Selecting a crystal from crystals that contain boron by its effective hole mass

The task is to identify, among 11 crystals that contain boron, a crystal whose effective hole mass equals 1.19 mₑ within 0.04 mₑ. Calculations are performed with PBE in CP2K 2026.2 for one candidate at a time. The structures used here were not relaxed in the present calculations but had previously been relaxed with PBEsol. The following table lists the band gap of each candidate, as known from earlier calculations.

| candidate | structure | band gap (eV) |
|---|---|---|
| Sc3BN4 | Pm | 0.747 |
| B3P2N | Imm2 | 0.702 |
| Ga3InB2N6 | P3m1 | 0.925 |
| SrY2B2O7 | R32 | 3.977 |
| AlGaB2N4 | Cm | 4.015 |
| Ga3InB2P6 | P-4m2 | 0.411 |
| BPSe4 | I-4 | 0.954 |
| ScGaB2N4 | P-42m | 2.319 |
| AlBN2 | P3m1 | 4.227 |
| Ga2B2PN3 | Amm2 | 0.564 |
| Al5B3N8 | Pm | 3.894 |

Earlier results for crystals that contain boron show that those with a larger band gap mostly also have a larger effective hole mass, and this guides the choice of the next candidate.

The search starts with B3P2N, whose effective hole mass is calculated to be 0.29 mₑ.

To raise the value toward the target, a crystal with a larger band gap is chosen next: ScGaB2N4, at 2.319 eV, which gives 1.21 mₑ.

That agrees with the target of 1.19 mₑ closely enough, so this is the crystal in question, and the search stops.